The aim is to find, among 10 films that contain iron, one with a net spin moment per atom of 2.317 μB to within 0.050 μB. Each candidate is calculated in turn with PBE in GPAW. Earlier calculations give the density of states near the Fermi level of each candidate:

| candidate | crystal structure | film | DOS within 0.2 eV of the Fermi level (states/eV per atom) |
|---|---|---|---|
| Ti2Fe3Co5(110) | – | 10 Å, Ti at the surface | 0.766 |
| Fe3C2(110) | I4/mmm | 6.0 Å | 0.699 |
| Ga2Fe3Co5(110) | – | 10 Å, Ga at the surface | 0.541 |
| FeCo2(0001) | P-3m1 | 18.5 Å | 1.191 |
| FeCo2Pt3(010) | C2/m | 5.7 Å | 1.193 |
| FeCo(010) | Cmme | 4.0 Å | 0.923 |
| Fe2Ni2Pt(001) | – | 13 Å, Pt at the surface | 0.926 |
| Fe3Pt(111) | Cu3Au type | 4.3 Å | 1.210 |
| Fe2Si(10-10) | P-3m1 | 6.8 Å | 0.804 |
| Fe2CoCu(110) | Pmmm | 8.3 Å | 1.020 |

For films that contain iron, earlier results link a higher density of states near the Fermi level to a larger net spin moment per atom in most cases. Candidates are picked with this in mind. We begin with Fe2Si(10-10), which gives 1.133 μB. Since the value is below the target, we turn to Fe3Pt(111), with a higher density of states near the Fermi level of 1.210 states/eV per atom. It returns 2.328 μB. The result is close enough to 2.317 μB, and this crystal completes the search.